Problem: determine the strain along [0001] under uniaxial stress that gives TiSiC2 (R3m) a band gap of 1.535 eV ± 0.005 eV. Method: r2SCAN+D3(BJ)-ATM, as run in the unnamed plane-wave code. For this question, the available settings are -1.6, -0.8, 0, +0.8 and +1.6 % only.

We begin at 0 %, which yields 1.554 eV. The result exceeds the target, but from one run alone the direction of change is unknown. A second run at -1.6 % gives 1.602 eV.

A straight line through the last two runs reaches the target at about +0.63 %. The nearest available setting is +0.8 %, which gives 1.532 eV. The target is reached within the tolerance after three runs, and the search ends here.